### Crystals that contain magnesium screened for a given electron–phonon coupling constant

This search went through 10 crystals that contain magnesium to find one with an electron–phonon coupling constant of 0.40, within 0.01, with the electron–phonon coupling constant obtained for each candidate in turn from PBEsol calculations in ABINIT 10.8.3.

We started from the Fermi velocity of the candidates, which earlier calculations had already provided, as given below.

```
candidate,structure,mean Fermi velocity (×10⁵ m/s)
MgCuSn,half-Heusler,10.0
MgAgSn,half-Heusler,9.9
YMg3,Fm-3m,6.2
MgScCu2,Heusler,5.1
MgAg,CsCl type,12.7
Mg2Zn,antifluorite,9.2
Mg2Cd,antifluorite,9.4
MgNiSb,half-Heusler,6.8
MgSc,CsCl type,3.1
LaMg3,Fm-3m,5.4
```

Among crystals that contain magnesium, earlier results indicated that the electron–phonon coupling constant was mostly smaller where the Fermi velocity was higher. The search was guided by this.

The search began with Mg2Zn. Its electron–phonon coupling constant was calculated as 0.30. The result was below the target, and we moved to a lower Fermi velocity with MgScCu2 (5.1 ×10⁵ m/s), which gave 0.40. This was the crystal we had been looking for, and the search ended there.